### Setting the shear modulus of TaN (WC type) by means of share of Ta replaced by Nb

The target is a shear modulus of 175.2 GPa for TaN (WC type), with a tolerance of 0.7 GPa. The setting varied is the share of Ta replaced by Nb. Each run uses MACE-MPA-0 in MACE 0.3.16. Calculations are available only at 0, 33.3, 66.7 and 100 %.

Run 1 is at 33.3 % and gives 172.2 GPa. This value is too low. One run does not show which way to go. A second run is therefore made at 100 %. It gives 177.5 GPa. A linear estimate from the last two runs puts the target near 71 %. The closest setting that can be used is 66.7 %. The run there gives 175.6 GPa. This value is close enough to the target. The search is complete.